### Finding the biaxial strain in the (111) plane that gives SiC (zinc blende) a chosen in-plane stress

The task: find the biaxial strain in the (111) plane at which SiC (zinc blende) has an in-plane stress of −12.2 GPa, within 1.0 GPa. We calculate with PBE in Quantum ESPRESSO. We treat the settings as a discrete list: -2, -1, +1 and +2 %. A run at any value outside this list is not possible.

A first calculation at +1 % gives 5.5 GPa. The value so far is too high. Since more stretching needs more tensile stress, we move to −1 %, which gives −6.0 GPa. A linear estimate from the last two runs points to about −2.1 %. We run at −2 %, the closest setting we have, and get −12.5 GPa. With this value inside the tolerance, the search is complete after three runs.

We now collect the runs above in one table, keeping the order in which they ran.

\begin{tabular}{lr}
\hline
strain (\%) & in-plane stress (GPa) \\
\hline
1 & 5.5 \\
-1 & -6.0 \\
-2 & -12.5 \\
\hline
\end{tabular}